# Finding the pressure that gives ZrCo2Si2 (I4/mmm) a target transverse speed of sound

Using PET-OMAD-S in UPET, we looked for the pressure at which the transverse speed of sound of ZrCo2Si2 (I4/mmm) equals 4.065 km/s to within 0.020 km/s. The calculations can only be carried out at 0, 5, 10, 15 and 20 GPa, so the answer has to come from among these settings.

A first run at 10 GPa comes out at 4.158 km/s. Because the result is too high and the trend is not yet known, a second calculation follows at 5 GPa, with 4.069 km/s. That is close enough to the target of 4.065 km/s, and no further runs are needed.